Which of 11 crystals of two elements reaches an elastic constant C13 of 77.90 GPa? A deviation of up to 6.00 GPa is accepted. The candidates are calculated one after the other, using PBEsol in VASP.

For each candidate, the volume per atom was calculated earlier. The table below collects these values.

```
candidate	structure	volume per atom (Å³)
GaP	R-3m	20.16
In2Ir	I4/mcm	19.66
Al2Fe	I4/mmm	12.47
Al2Rh	P4/mmm	16.57
CaC2	I4/mmm	15.47
Ta3Pd2	I4/mmm	16.39
NiSi	P4/mmm	10.99
ZrN	rock salt	11.81
Lu2O3	P-4m2	14.52
SnTe	R3m	31.11
SiSn	NiAs type	21.94
```

For crystals of two elements, earlier results link the volume per atom to the elastic constant C13. A larger volume per atom mostly means a lower elastic constant C13. Candidates are chosen accordingly. First, SiSn is tried. Its elastic constant C13 is 61.78 GPa. The result falls short. The search moves to a smaller volume per atom. The candidate is In2Ir, at 19.66 Å³. The result is 74.31 GPa. The tolerance is met. This crystal is the result of the search.